## Selecting from crystals that contain oxygen by Young's modulus

We have 9 crystals that contain oxygen and want one with a Young's modulus of 98 GPa, give or take 10 GPa. The Young's modulus is calculated with PBEsol, using SIESTA 5.4.2, for one crystal at a time.

From earlier calculations we already know the formation energy of every candidate. These values are collected in the following table.

<table>
<tr><th>candidate</th><th>structure</th><th>formation energy (eV/atom)</th></tr>
<tr><td>Li3PO4</td><td>I-42m</td><td>-2.4224</td></tr>
<tr><td>Cu3IO</td><td>Pm-3m</td><td>-0.0812</td></tr>
<tr><td>ScTaSi2O8</td><td>I-4m2</td><td>-3.0638</td></tr>
<tr><td>K3IO</td><td>Pm-3m</td><td>-1.4562</td></tr>
<tr><td>SrWO3</td><td>cubic perovskite</td><td>-2.5672</td></tr>
<tr><td>ZnCdSeO</td><td>I2_12_12_1</td><td>-0.8668</td></tr>
<tr><td>Cs2TaNbO6</td><td>Fm-3m</td><td>-2.5918</td></tr>
<tr><td>ZrHfPb2O6</td><td>P4/mmm</td><td>-2.6191</td></tr>
<tr><td>LiAgO</td><td>P4/mmm</td><td>-0.9578</td></tr>
</table>

The search is guided by a trend seen in earlier results for crystals that contain oxygen, where a higher formation energy mostly goes with a lower Young's modulus.

The search starts at Cu3IO, and the Young's modulus we obtain is 25 GPa.

That is too low, so we turn to a crystal with a lower formation energy: ZnCdSeO, with -0.8668 eV/atom. It gives 51 GPa.

From the last two results, a straight line suggests a formation energy of roughly -2.2869 eV/atom. Among the candidates still open, Li3PO4 is closest with -2.4224 eV/atom. It gives 101 GPa.

So this crystal fits the target within the tolerance, and we stop here.